Looking for a target density of states near the Fermi level among crystals that contain nitrogen

We are looking for a crystal among 15 crystals that contain nitrogen with a density of states near the Fermi level of 0.174 states/eV per atom, give or take 0.020 states/eV per atom. Each candidate is calculated in turn with PBE+rVV10L in VASP 6.6.1.

For each candidate, the mean nearest-neighbour distance is already known from earlier calculations:

| candidate | structure | mean nearest-neighbour distance (Å) |
|---|---|---|
| ScN | rock salt | 2.253 |
| Ni3N | P6_322 | 1.879 |
| TaNbN2 | Pmm2 | 2.225 |
| TaNbN2 | P-6m2 | 2.210 |
| NbN | NiAs type | 2.224 |
| ZrN | NiAs type | 2.294 |
| MoN | WC type | 2.183 |
| Zr2MoN3 | P-3m1 | 2.235 |
| HfRu2N3 | P-3m1 | 2.158 |
| Hf2CrN3 | P-3m1 | 2.177 |
| Zr4C3N | R-3m | 2.314 |
| TiNbCN | P4/mmm | 2.189 |
| Mn3RhN | Pm-3m | 2.027 |
| VWN2 | Pmm2 | 2.123 |
| ZnNi3N | Pm-3m | 2.032 |

To choose among the candidates, we lean on earlier results for crystals that contain nitrogen. In those, a larger mean nearest-neighbour distance mostly came with a lower density of states near the Fermi level.

The first candidate, HfRu2N3, gives 0.640 states/eV per atom. Too high, so the next candidate should have a larger mean nearest-neighbour distance. We take ZrN (2.294 Å) and get 0.272 states/eV per atom. To bring the value down, we choose a crystal with a larger mean nearest-neighbour distance, namely Zr4C3N (2.314 Å). The result is 0.169 states/eV per atom. This crystal meets the target of 0.174 states/eV per atom within the tolerance, and the search ends.